For WTeO6 (Cmmm), I searched for the biaxial strain in the (100) plane that gives a density of 5.76 g/cm³ within 0.02 g/cm³, using calculations with PBEsol in GPAW. Runs were possible only at -1.6, -0.8, 0, +0.8 and +1.6 %, so I had to choose from these values.

At 0 %, where I began, the value came out as 5.79 g/cm³. Because stretching a crystal usually lowers its density, and my value was too high, I tried +0.8 % next and obtained 5.71 g/cm³. I found no setting that works. The neighbouring settings 0 % and +0.8 % give results on either side of 5.76 g/cm³, yet both are outside the tolerance. Of the two, 0 % comes closest with 5.79 g/cm³, and a linear estimate puts the target at about +0.30 %.